### A target electronic permittivity among crystals that contain barium

Among 13 crystals that contain barium, I looked for one with an electronic permittivity of 3.77, give or take 0.10. Each candidate was calculated separately with LDA in the unnamed code.

These are the band gap values from earlier calculations, one per candidate:

```
candidate                  band gap (eV)
BaCl2 (Pnma)                        4.64
Ba4I7Cl (Pm)                        2.88
BaI2 (Pnma)                         2.93
BaSrTi2O6 (Amm2)                    1.94
BaSnO3 (cubic perovskite)           1.14
BaTiO3 (P4mm)                       1.85
BaBiAsO6 (P312)                     1.82
Ba4I5Cl3 (Pm)                       3.33
BaS2 (C2/c)                         1.36
Ba2HfTiO6 (Fm-3m)                   2.51
BaZrO3 (cubic perovskite)           3.20
BaTiO3 (R3m)                        2.14
Ba4ICl7 (Pm)                        3.89
```

Earlier results for crystals that contain barium show that a larger band gap mostly goes with a lower electronic permittivity, so that's a useful guide for picking the next candidate. First up: Ba2HfTiO6, with an electronic permittivity of 5.57. Too high. Moving to a larger band gap, the next candidate is Ba4ICl7 (3.89 eV), which gives 3.71. It's within the tolerance, so this is the one. Total: two runs.